Search for the pressure that brings the elastic constant C13 of InN (wurtzite) to 110 GPa, within 3 GPa, using PBEsol calculations in VASP 6.6.1. Calculations are limited to the settings 0, 1.5, 3 and 6 GPa.

At 0 GPa the result is 88 GPa. A value below the target at the end of the range leaves only one direction open. The run with 3 GPa comes next and gives 102 GPa. Drawing a straight line through the last two points puts the target near 4.7 GPa. The closest setting on offer is 6 GPa. Result: 117 GPa. Search ended without a match. The target (110 GPa) falls between the results for 3 GPa and 6 GPa, which are adjacent settings, yet both are outside tolerance. 6 GPa comes nearest with 117 GPa. Linear interpolation puts the target at roughly 4.6 GPa.